# Finding the biaxial strain in the (001) plane that gives ZrHf2TiN4 (P2/m) a target volume per atom

Calculations with PBE in VASP are used to find the biaxial strain in the (001) plane at which ZrHf2TiN4 (P2/m) has a volume per atom of 11.64 Å³, within 0.02 Å³. The workflow accepts -1, 0, +1 and +2 % as settings and no others.

A first calculation at 0 % gives 11.35 Å³. The current value is too low. Since stretching a crystal usually gives it more volume, the next run uses +1 %, which gives 11.49 Å³.

A straight line through the last two runs reaches the target at about +2.1 %. The nearest available setting is +2 %, which gives 11.63 Å³. That lies within the tolerance, which ends the search.